Adjustment of pressure to meet a mean nearest-neighbour distance specification for SrS (rock salt)

This memo reports a search for the pressure at which SrS (rock salt) has a mean nearest-neighbour distance of 2.8950 Å, to within 0.0060 Å. All runs use PBEsol in Quantum ESPRESSO 7.5. Only the following settings can be checked: 0, 2, 4, 6 and 8 GPa.

At 0 GPa, the starting point, the result is 2.9841 Å. So far the value is too high, and pressure usually brings the atoms closer together. On that basis 4 GPa is next. Outcome: 2.9200 Å. From the last two points, a linear estimate places the target at about 5.6 GPa. The run at 6 GPa, the closest setting, returns 2.8937 Å. The result meets the target (2.8950 Å) within tolerance. Search complete.

All runs described above are listed below in the order they were made.

| pressure (GPa) | mean nearest-neighbour distance (Å) |
|---|---|
| 0 | 2.9841 |
| 4 | 2.9200 |
| 6 | 2.8937 |